Target isotopically pure lattice thermal conductivity at 300 K of ZnO (wurtzite): determination of the biaxial strain in the (0001) plane

At which biaxial strain in the (0001) plane does the isotopically pure lattice thermal conductivity at 300 K of ZnO (wurtzite) reach 53.2 W/(m K), within 0.5 W/(m K)? Calculations with PBEsol in VASP answer this. The choice of setting is restricted to 0, +1.2, +2.4 and +3.6 %.

Starting at +2.4 % gives 47.8 W/(m K).

Too low, with no direction known from one run. A second run at +1.2 % gives 51.6 W/(m K).

Right direction, too short a step. The next run, further on at 0 %, gives 53.3 W/(m K).

The target 53.2 W/(m K) is met within the tolerance, which ends the search after three runs.

Interpolated between runs, 53.2 W/(m K) corresponds to about +0.07 %.